### Biaxial strain in the (001) plane as a means of setting the strain normal to the plane of W2Mo2Te5Se3 (Pm)

For W2Mo2Te5Se3 (Pm), the biaxial strain in the (001) plane is sought that yields a strain normal to the plane of −1.4 %, with a tolerance of 0.2 %. Answers are obtained from r2SCAN+D3(BJ) calculations carried out with VASP 6.6.1. Runs could be performed exclusively at -1.5, -0.75, +0.75 and +1.5 %, and no intermediate settings were considered.

At −1.5 %, the first result is 1.6 %. The current value is too high. As a crystal that is stretched in a plane usually gets thinner across it, the appropriate next setting is +0.75 %, for which the calculation returned −0.7 %.

The straight line through the preceding two runs meets the target at roughly +1.43 %. At the nearest available setting, +1.5 %, the result is −1.4 %. The value thus meets the target of −1.4 % within the stated tolerance, and the search ends here after three runs.